## The minimum direct gap of crystals that contain sulfur: a search for a given value

To identify which of 13 crystals that contain sulfur reaches a minimum direct gap of 1.8 eV within 0.1 eV, the minimum direct gap is calculated candidate by candidate with PBEsol as implemented in FLEUR. The crystal structures had previously been relaxed with r2SCAN.

Each candidate's mean atomic mass, already known, is given in the table below.

```
candidate           mean atomic mass (u)
Li2ScSbS4 (C2/m)                   38.60
Zn3HgS4 (P3m1)                     65.62
Pb3Te2S (I4/mmm)                  151.48
Ag3SBr (R32)                       87.11
CsLuS2 (R-3m)                      93.00
K2S (antifluorite)                 36.75
Ag3SI (R3)                         96.51
OsS2 (Pnnm)                        84.78
CdAgAuSiS4 (I-4)                   71.70
ZnS (zinc blende)                  48.72
ZnBeS2 (R3m)                       34.63
Pb3Se2S (P-3m1)                   135.27
CsPt2S3 (R-3m)                    103.21
```

Earlier results indicate that, within crystals that contain sulfur, the minimum direct gap mostly falls as the mean atomic mass rises: those with a higher mean atomic mass have a smaller minimum direct gap. The search was directed on this basis.

A value of 0.3 eV is found for the first candidate, Pb3Se2S. This result is too low, so a crystal with a lower mean atomic mass is taken next: CdAgAuSiS4, with a mean atomic mass of 71.70 u. It gives 0.6 eV. The result lies below the target. Accordingly, ZnBeS2, whose mean atomic mass of 34.63 u is lower, is calculated next and gives 3.1 eV. A straight line through the last two results places the target at a mean atomic mass of about 53.91 u. Of the remaining candidates, ZnS comes nearest (48.72 u) and gives 2.0 eV. This result is too high, so a crystal with a higher mean atomic mass is taken next: Zn3HgS4, with a mean atomic mass of 65.62 u. It gives 0.8 eV. No further crystal was identified. From the results obtained so far and the rule used to guide the search, the desired crystal is expected to have a mean atomic mass between 48.72 u and 65.62 u, yet none of the remaining candidates falls in this interval. The closest value was found for ZnS, at 2.0 eV.